Our target is an effective electron mass of 0.516 mₑ, with a tolerance of 0.030 mₑ, somewhere among 12 crystals of space group Cmcm. We calculate the candidates one by one with PBE in Quantum ESPRESSO.

For each candidate, the minimum direct gap is already available from earlier calculations. The values are as follows.

\begin{tabular}{lr}
\hline
candidate & minimum direct gap (eV) \\
\hline
AgBF4 & 3.2 \\
KAu2Br3 & 2.4 \\
CuBF4 & 2.2 \\
NaHO & 2.8 \\
K2CuAs & 1.2 \\
K2AgBi & 0.9 \\
SrPbO3 & 0.8 \\
MgGe2O5 & 2.4 \\
Y3ReO8 & 2.0 \\
SrCuBiSe3 & 1.2 \\
BiAsO4 & 2.3 \\
NaBF4 & 8.0 \\
\hline
\end{tabular}

Earlier results for crystals of space group Cmcm show that those with a larger minimum direct gap mostly have a larger effective electron mass. This guides which candidate to try next. The search begins with NaBF4, whose effective electron mass is 0.643 mₑ. The target lies below this result, so the search continues with AgBF4, which has a smaller minimum direct gap of 3.2 eV. It yields 0.662 mₑ. Here the rule of thumb fails: the result for AgBF4 lies further from the target. The minimum direct gap is only part of the picture, and the search continues. Since the value is too high, we pick NaHO, whose minimum direct gap is smaller at 2.8 eV. The calculation gives 0.503 mₑ. That settles it after three runs: this crystal is the one we were looking for.